## Mean nearest-neighbour distance of PtTeS (P-3m1) as a function of share of S replaced by Se

This experiment determines, with PBE+D3(BJ) in the unnamed code, the share of S replaced by Se at which PtTeS (P-3m1) has a mean nearest-neighbour distance within 0.003 Å of 2.589 Å. The protocol allows calculations at 0, 16.7, 50, 83.3 and 100 % and at no intermediate or further settings.

The first run is made at 83.3 % and gives 2.599 Å.

The result lies above the target. A single run cannot indicate the direction of change, so a second is made at 50 %, returning 2.589 Å. The result agrees with the target of 2.589 Å to within the tolerance, so the search is complete after two runs.